Task: among 8 crystals of space group P6_3mc, find one with a band gap of 1.1 eV to within 0.1 eV. Candidates are calculated one after another with r2SCAN in Quantum ESPRESSO 7.5. All geometries had been relaxed with PBE before this step. The candidates with their known mean atomic mass:

| candidate | mean atomic mass (u) |
|---|---|
| MgZn2O3 | 33.84 |
| PH4F | 9.00 |
| WMo3N4 | 65.96 |
| ZrSiC2 | 35.83 |
| TaSiC2 | 58.26 |
| La7Ni3 | 114.84 |
| HfC | 95.25 |
| KNaAu4 | 141.66 |

The choice is guided by earlier results for crystals of space group P6_3mc, where a higher mean atomic mass mostly came with a smaller band gap.

1. Starting with TaSiC2: 0.0 eV.
2. Too low, so we chose MgZn2O3, with a lower mean atomic mass of 33.84 u. It gives 1.8 eV.
3. Linear estimate: a mean atomic mass of about 43.34 u. The nearest remaining candidate is ZrSiC2 at 35.83 u, which gives 1.1 eV.

This is the crystal we were looking for, found after three runs.